At which strain along [001] under uniaxial stress does the volume per atom of GaIn4P5 (Imm2) reach 24.159 Å³, within 0.020 Å³? Calculations with PBEsol in VASP 6.6.1 answer this. Runs could be performed at -1.5, 0, +1.5 and +3 % and at no other settings.

A first calculation at +1.5 % gives 24.366 Å³. The value so far was too high. Since stretching a crystal usually gives it more volume, the next run moved to -1.5 %, which gave 24.146 Å³.

Since this is within the tolerance of the target value, the search was complete after two runs. For exactly 24.159 Å³, interpolation between the runs suggests about -1.32 %.